This section finds the pressure giving LaSc2SbO6 (R32) a volume per atom of 11.807 Å³, within 0.050 Å³, using PBEsol calculations in VASP 6.6.1. The permitted settings are 0, 4, 8, 12 and 16 GPa. No other values can be requested.

Starting value: 12.870 Å³ at 0 GPa. The current value is too high. Since pressure lowers the volume per atom, the next setting is 4 GPa, which gives 12.559 Å³. A linear estimate based on the last two runs gives 13.7 GPa. The closest available setting is 12 GPa. It yields 12.037 Å³. Fitting a straight line to the last two results puts the target near 15.5 GPa. The run at 16 GPa, the closest available setting, gives 11.815 Å³. This is within the tolerance, and the search ends.

For reference, the complete list of runs follows, ordered by time of execution.

```
pressure (GPa)	volume per atom (Å³)
0	12.870
4	12.559
12	12.037
16	11.815
```